### Finding the strain along [100] under uniaxial stress at which SiGe (Cm) reaches a given density

Consider SiGe (Cm). Calculations with LDA in GPAW are used to find the strain along [100] under uniaxial stress at which its density equals 4.062 g/cm³, to within 0.006 g/cm³. Only the settings -3, -1.5, 0, +1.5 and +3 % are open to calculation, so the search proceeds over this list alone.

At 0 %, the starting point, the result is 3.998 g/cm³. So far the value is too low. Since stretching a crystal usually lowers its density, the next setting should lie on the side that corrects this, and we therefore try -3 %, which gives 4.063 g/cm³. The result lies within the tolerance, and the search for 4.062 g/cm³ is complete after two runs.